## Matching a wanted band gap within crystals that contain oxygen

Which of 11 crystals that contain oxygen has a band gap of 1.151 eV, within 0.070 eV? Candidates are calculated one at a time, using PBE in the unnamed plane-wave code.

Each candidate has a formation energy from earlier calculations. These are listed below.

```
candidate,structure,formation energy (eV/atom)
Ba3Ca3AlBiO2,P-4m2,-1.323
SrCaRuO4,I4mm,-2.075
BaLaAgTeO6,F-43m,-1.756
HfWO5,Pmn2_1,-2.608
Mg4SnO5,R-3m,-2.228
NdCuO2,I4_1/amd,-2.035
IrMoO5,Amm2,-1.286
YNbS2O2,P-4m2,-1.615
Mg2As2O7,C2/m,-1.836
ZrTi2Pb3O9,P4/mmm,-2.309
Ge3PbO8,Cmmm,-1.311
```

The choice is guided by earlier results for crystals that contain oxygen. There, a higher formation energy usually means a smaller band gap. Candidate one is YNbS2O2. Result: 0.164 eV. Too low. NdCuO2, with a lower formation energy of −2.035 eV/atom, comes next. It yields 0.000 eV. The result for NdCuO2 moved away from the target. This goes against the rule of thumb. The formation energy alone does not decide the outcome. To bring the value up, we pick HfWO5, whose formation energy of −2.608 eV/atom is lower. This yields 1.125 eV. This crystal fits the requirement. No further candidates are needed.